A crystal with a chosen ionisation energy among films that contain sulfur

Task: among 10 films that contain sulfur, find one with an ionisation energy of 5.11 eV, within 0.07 eV. Method: LDA. Program: Quantum ESPRESSO 7.5. One candidate per run. Table: mean nearest-neighbour distance for each candidate, from earlier calculations.

```
candidate         crystal structure                    film  mean nearest-neighbour distance (Å)
PbS(001)                  rock salt                   8.8 Å                                 2.83
IrSbS(100)                   Pmn2_1                   3.8 Å                                 2.35
Zn2GeS4(101)                  I-42m                   9.3 Å                                 2.21
Pb2SeS(110)                  P4/mmm                   8.9 Å                                 2.87
Cd2SeS(100)                  Pmn2_1                   4.2 Å                                 2.45
Zn5Se2S3(11-20)                 R3m                   3.8 Å                                 2.25
MgZn3CdS5(11-20)                R3m                   3.8 Å                                 2.25
Si4SO7(110)                       –  12 Å, S at the surface                                 1.63
ZrSO(001)                     P2_13                   8.5 Å                                 2.14
PdS2(010)                      Pbca                   5.6 Å                                 2.15
```

Among films that contain sulfur, a larger mean nearest-neighbour distance mostly goes with a lower ionisation energy, according to earlier results. We use this to choose the next candidate.

1. Run 1 is for Zn2GeS4(101). It gives 6.37 eV.
2. The result is too high. Next is a crystal with a larger mean nearest-neighbour distance: PbS(001), with 2.83 Å. It gives 4.59 eV.
3. The result is too low. Next is a crystal with a smaller mean nearest-neighbour distance: Cd2SeS(100), with 2.45 Å. It gives 6.15 eV.

Result: no match found. The target was 5.11 eV. The search rule and the completed runs place the expected mean nearest-neighbour distance between 2.45 Å and 2.83 Å. None of the remaining candidates falls in that interval. Closest value: 4.59 eV, for PbS(001).